To identify which of 13 crystals that contain copper reaches a formation energy of −0.2667 eV/atom within 0.0300 eV/atom, the formation energy is calculated candidate by candidate with PBE as implemented in VASP.

The following table lists the candidates together with their mean nearest-neighbour distance, taken from earlier calculations.

| candidate | structure | mean nearest-neighbour distance (Å) |
|---|---|---|
| MnCuSe2 | P3m1 | 2.42 |
| Co5CuAg6 | P3m1 | 2.63 |
| Zn4Cu4AsP3 | P-43m | 2.46 |
| Al4CdCuO8 | F-43m | 1.96 |
| NiCuHg2 | P4/mmm | 2.76 |
| Co5Cu3 | Pmm2 | 2.47 |
| FeCu3Sb2 | P4mm | 2.62 |
| AlCo2Cu2 | I4/mmm | 2.46 |
| Cu2Te | C2/c | 2.51 |
| LiTiNiCu | P4mm | 2.54 |
| Al3CuIr | P3m1 | 2.49 |
| GaCu6Bi | P-6m2 | 2.59 |
| Mg4CuAu3Sn4 | P-43m | 2.73 |

In earlier results for crystals that contain copper, crystals with a larger mean nearest-neighbour distance were mostly found to have a higher formation energy, and this was taken into account in choosing the next candidate.

The search is begun with Co5Cu3, giving 0.1226 eV/atom.

To lower the result, a crystal with a smaller mean nearest-neighbour distance is selected: MnCuSe2 (2.42 Å). Its calculation yields −0.2833 eV/atom.

This crystal is therefore the one that was sought, and the search was concluded after two runs.